Which of 12 crystals that contain molybdenum has a maximum zone-centre phonon frequency without LO shift of 208 cm⁻¹, within 20 cm⁻¹? The maximum zone-centre phonon frequency without LO shift is calculated for one candidate at a time. The calculations use PET-OMat-S in UPET. No calculation is needed for the mean atomic mass. It is known for every candidate, as listed.

```
candidate           mean atomic mass (u)
Ta2Mo2Si7Ge (Imm2)                  68.6
AlCo2Mo (Heusler)                   60.2
TiNi9Mo2 (R3m)                      64.0
Ti4MoN3 (P6_3/mmc)                  41.2
Al3Mo2 (I4/mmm)                     54.6
CoNiCuMo (I-4m2)                    69.3
WMoO5 (Pmma)                        51.4
PtMo (WC type)                     145.5
TiCo8Mo3 (P-4m2)                    67.3
Ta2WMo2 (Cm)                       147.5
Ti3MoSi3Ge (Pm)                     49.6
MoSO6 (P4/mbm)                      28.0
```

The choice is guided by earlier results. In crystals that contain molybdenum, the mean atomic mass and the maximum zone-centre phonon frequency without LO shift mostly move in opposite directions. A higher mean atomic mass points to a lower maximum zone-centre phonon frequency without LO shift. Ti4MoN3 is calculated first. The result is 565 cm⁻¹. Too high. The next candidate needs a higher mean atomic mass. That is CoNiCuMo, at 69.3 u. Its result is 259 cm⁻¹. The result is above the target. A crystal with a higher mean atomic mass is needed. PtMo has a mean atomic mass of 145.5 u, and it gives 211 cm⁻¹. The search ends here. This crystal is the one sought.